Searching crystals that contain calcium for a given band gap

Take 10 crystals that contain calcium. We're looking for a band gap of 6.305 eV, to within 0.200 eV. We compute one candidate at a time, with PBE0@PBE in GPAW 26.7.0. We didn't relax the structures in this step. They'd been relaxed with PBEsol before. First, the mean atomic mass. We already have it for all of them:

| candidate | structure | mean atomic mass (u) |
|---|---|---|
| CaSnO3 | cubic perovskite | 41 |
| CaZnCd2O4 | Amm2 | 49 |
| SrCaHf2O6 | Pmm2 | 58 |
| CaSbCN | R3m | 47 |
| SrCaSn2O6 | I-42m | 46 |
| Ca2ZrSnO6 | Fm-3m | 39 |
| CaLiGeHO4 | P2_1 | 23 |
| CaY4CdSe8 | F-43m | 81 |
| KCaNbPbO6 | F-43m | 48 |
| CaZnF4 | Cmmm | 30 |

In crystals that contain calcium, earlier results link the two the other way round. A higher mean atomic mass mostly means a smaller band gap. We let that steer the choice. First candidate: KCaNbPbO6. Result: 4.251 eV. The value is too low, so we move to a lower mean atomic mass. We take CaZnF4 (30 u) and get 8.376 eV. Linear estimate: a mean atomic mass of about 39 u. Closest remaining: Ca2ZrSnO6, at 39 u. Value: 6.189 eV. That is close enough to 6.305 eV. We are done after three runs.